Here the question is which crystal among 9 crystals of space group Imma reaches a density of 4.2 g/cm³, within 0.3 g/cm³. We calculate the density candidate by candidate with PET-OMat-S in UPET 0.3.1. For each candidate we already know the mean atomic mass, as listed below.

```
candidate	mean atomic mass (u)
Sc2AlInN4	35.97
LuAlO3	49.99
Ca2SnO4	37.55
CrAlCdS4	45.66
NaMnFeO4	28.25
MgAl2O4	20.32
MgMnPtO4	48.33
FePtB2	68.14
VIr2W	154.81
```

We can guide the search with a trend seen in earlier results for crystals of space group Imma: where the mean atomic mass is higher, the density is mostly higher as well. We start with VIr2W, whose density comes out as 17.5 g/cm³. Too high. A crystal with a lower mean atomic mass should bring us closer, so we try Ca2SnO4 with 37.55 u, which gives 4.1 g/cm³. This crystal is therefore the one we were looking for, and the search ends here.